# Which of the crystals of space group R-3m has the minimum direct gap we want

Which of these 12 crystals of space group R-3m has a minimum direct gap of 1.3 eV, within 0.2 eV? We find out by running PBE in Elk on one candidate at a time. The geometry comes from another method: we relax each crystal structure with PBEsol before computing anything else.

The table gives the mean atomic mass of each candidate, which we know from the start:

| candidate | mean atomic mass (u) |
|---|---|
| Pb2TeSe | 155.2 |
| NaScF4 | 24.0 |
| MgZnO2 | 30.4 |
| ZnGeN2 | 41.5 |
| Li2HCl | 12.6 |
| Ca2BrN | 43.5 |
| NaYSe2 | 67.5 |
| NaYF4 | 31.3 |
| Sr2BrN | 67.3 |
| NaScO2 | 25.0 |
| Ba2HN | 72.4 |
| ZnSnN2 | 53.0 |

Earlier results for crystals of space group R-3m show that those with a higher mean atomic mass mostly have a smaller minimum direct gap. We use that to pick which candidate to try.

We begin with Pb2TeSe and get 0.5 eV.

That lands too low. We choose Ba2HN, which has a lower mean atomic mass of 72.4 u, and get 1.3 eV.

Here we find it: this is the crystal we are after.